This search looks for the share of Mo replaced by W that gives Mo (bcc) a bulk modulus of 325 GPa, to within 2 GPa. Each run is a PBEsol calculation in the unnamed code. Runs can be made at 0, 25, 50, 75 and 100 % only.

The first run, at 75 %, gives 313 GPa. The value is too low. With only one run, the direction is unclear. A run at 25 % gives 290 GPa. The last run moved further from the target. The search turns to 100 %. This yields 324 GPa. This is close enough to the target. The search took three runs in all.

The runs are collected in the table below. They are listed in the order in which they were carried out.

```
share replaced (%)  bulk modulus (GPa)
75                                 313
25                                 290
100                                324
```